We sought the isotropic strain at which the pressure of CoPdO2 (R-3m) reaches 13 GPa, within 2 GPa, using r2SCAN calculations in the unnamed code. Within this study, runs can be made at -3.53, -3.19, -1.51 and +1.13 % and at no other setting.

Our initial setting of +1.13 % gives -7 GPa. At this stage the result was too low. It is known that compressing the lattice raises the pressure, so -3.19 % was chosen next, giving 29 GPa. Linear estimation from the last two results places the target near -1.27 %, so we ran -1.51 %, which yields 12 GPa. Since this result is within the tolerance, no further runs were needed. In total, the search took three runs.